**A search for a given minimum direct gap among crystals of space group Amm2**

We search 8 crystals of space group Amm2 for a minimum direct gap of 1.2 eV, within 0.2 eV, using PBEsol calculations in Quantum ESPRESSO, one candidate after another. Before starting, look at the formation energy of the candidates, which earlier calculations provide:

| candidate | formation energy (eV/atom) |
|---|---|
| SrZr2SnO6 | -2.93 |
| SrHf2PbSe6 | -1.21 |
| NaLiB2F8 | -2.95 |
| KYTi2O6 | -3.11 |
| Al8As5P3 | -0.49 |
| SnH5CN2Cl3 | -0.60 |
| Ta3VS10 | -0.56 |
| Li8SiGeO8 | -2.24 |

In earlier results for crystals of space group Amm2, crystals with a higher formation energy mostly show a smaller minimum direct gap. That is the rule used here to select candidates.

We start with NaLiB2F8. Its minimum direct gap comes out as 8.4 eV.

Too high. A higher formation energy is needed, so Al8As5P3 (-0.49 eV/atom) is next, giving 1.3 eV.

Here the search ends, since this is the crystal we wanted.